To find which of 9 crystals that contain platinum reaches a bulk modulus of 80.3 GPa within 7.0 GPa, the bulk modulus is calculated for one candidate after another with SevenNet-0 in SevenNet 0.13.0.

Candidates and their volume per atom, from prior calculations:

<table>
<tr><th>candidate</th><th>structure</th><th>volume per atom (Å³)</th></tr>
<tr><td>PtPb3Te2Se2</td><td>Pm</td><td>30.8</td></tr>
<tr><td>Fe2NiPt</td><td>Cmmm</td><td>12.6</td></tr>
<tr><td>Co4PdPt2Ir</td><td>P2/c</td><td>13.4</td></tr>
<tr><td>MnCoNiPt</td><td>Pmm2</td><td>12.2</td></tr>
<tr><td>FeNi2Pt</td><td>Pmm2</td><td>12.3</td></tr>
<tr><td>PtIrWMo</td><td>Pmm2</td><td>15.4</td></tr>
<tr><td>PtPb2</td><td>P31m</td><td>27.3</td></tr>
<tr><td>CoNiPt2Si4</td><td>Pm</td><td>13.6</td></tr>
<tr><td>Cu3AgPt</td><td>R3m</td><td>14.2</td></tr>
</table>

For crystals that contain platinum, previous results link a larger volume per atom to a lower bulk modulus in most cases, which informs the next choice.

For PtPb3Te2Se2, the first candidate, the bulk modulus comes out as 29.4 GPa.

Too low. The next choice is PtIrWMo, whose volume per atom is smaller at 15.4 Å³. It yields 305.9 GPa.

A straight line through the last two results puts the target at a volume per atom of about 28.0 Å³. Of the remaining candidates, PtPb2 comes nearest, with 27.3 Å³. It gives 32.0 GPa.

The search ended without a match. The wanted crystal should have a volume per atom between 15.4 Å³ and 27.3 Å³. None of the untried candidates lies in this interval. Closest: PtPb2, with 32.0 GPa.